# Search over strain along [100] under uniaxial stress for a target density in ZnCdW2O8 (P2)

This section follows a search for the strain along [100] under uniaxial stress that brings the density of ZnCdW2O8 (P2) to 7.884 g/cm³, with a tolerance of 0.004 g/cm³, based on r2SCAN runs in VASP. Runs are available at -1.6, -0.8, 0, +0.8 and +1.6 % and at no other settings, which means the setting in question can only be one of these.

The first run, at 0 %, gives 7.846 g/cm³.
It is known that stretching a crystal usually lowers its density. With the current value too low, this pointed the search toward -1.6 %, and the run there gave 7.884 g/cm³.
That is close enough to 7.884 g/cm³ to fall within the tolerance, and no further runs were needed.